Out of 14 crystals of space group R-3m that contain oxygen, we want the one with a bulk modulus of 42 GPa, within 8 GPa. Candidates are calculated in turn with MACE-MPA-0, using MACE 0.3.16.

The table shows the volume per atom of every candidate, taken from earlier calculations.

| candidate | volume per atom (Å³) |
|---|---|
| Zr2Hf2GeO10 | 10.80 |
| ErNbO2 | 12.28 |
| CsPd2O3 | 19.43 |
| CuAg3O2 | 17.24 |
| Zr2Hf2NbO10 | 11.05 |
| RbBiO2 | 19.30 |
| YSb5O12 | 14.19 |
| LuSiO | 16.14 |
| Mg2Ga3InO8 | 11.36 |
| BaPbO2 | 24.60 |
| Sc3Zn2GaO8 | 11.92 |
| Al3InCd2O8 | 11.63 |
| LaCuPO | 17.48 |
| Zn2Al3InO8 | 10.65 |

Earlier results for crystals of space group R-3m that contain oxygen show that those with a larger volume per atom mostly have a lower bulk modulus. We use this to choose the next candidate.

First up is Sc3Zn2GaO8, which gives 162 GPa.

Too high. We move to a larger volume per atom and take RbBiO2, with 19.30 Å³, which gives 65 GPa.

A linear estimate through the last two points suggests a volume per atom near 21.05 Å³. CsPd2O3, with 19.43 Å³, is the nearest candidate left, and it gives 52 GPa.

Too high, which points to a larger volume per atom. BaPbO2, at 24.60 Å³, gives 39 GPa.

So this crystal is the one we were looking for.